### Identification of a crystal with a target Fermi velocity among crystals that contain lanthanum

Which of 8 crystals that contain lanthanum has a Fermi velocity of 5.377 ×10⁵ m/s, within 0.090 ×10⁵ m/s, was determined by calculating the Fermi velocity of the candidates one by one with rSCAN in VASP 6.6.1.

The mean nearest-neighbour distance of each candidate, as known from earlier calculations, is listed in the following table.

```
candidate	mean nearest-neighbour distance (Å)
LaAg (CsCl type)	3.303
LaH2 (fluorite)	2.450
LaZn (CsCl type)	3.246
LaMg (CsCl type)	3.439
LiLaAg2 (P4/mmm)	3.125
LaN2 (fluorite)	2.521
LaI2 (fluorite)	3.394
LaO (rock salt)	2.569
```

Among crystals that contain lanthanum, a larger mean nearest-neighbour distance has been found in earlier results to go mostly with a lower Fermi velocity, and the selection was guided accordingly.

The first candidate was LaAg, for which a Fermi velocity of 5.222 ×10⁵ m/s was obtained. Since the value fell short of the target, LaZn, with a smaller mean nearest-neighbour distance of 3.246 Å, was calculated next, yielding 4.062 ×10⁵ m/s. With LaZn, the result departed from the target despite the rule of thumb, so the mean nearest-neighbour distance is evidently not decisive on its own. The search was then continued. As the value was too low, LiLaAg2 was taken next because of its smaller mean nearest-neighbour distance of 3.125 Å. A value of 5.304 ×10⁵ m/s was obtained. This crystal matches the target of 5.377 ×10⁵ m/s within the tolerance and was accordingly taken as the result of the search.